The pressure at which the Fermi velocity of IrSn2 (fluorite) reaches 7.80 ×10⁵ m/s, within 0.01 ×10⁵ m/s, was determined from PBEsol calculations performed with Quantum ESPRESSO. Only the settings 0, 1, 2 and 3 GPa could be sampled in the calculations.

A first run at 0 GPa gave 7.65 ×10⁵ m/s.

The first run was performed at an end of the range of settings and fell short of the target. The remaining candidates therefore lay on one side only, and the calculation was repeated with 2 GPa, giving 7.80 ×10⁵ m/s. The target is thus reached at 2 GPa, with 7.80 ×10⁵ m/s, after two runs in total.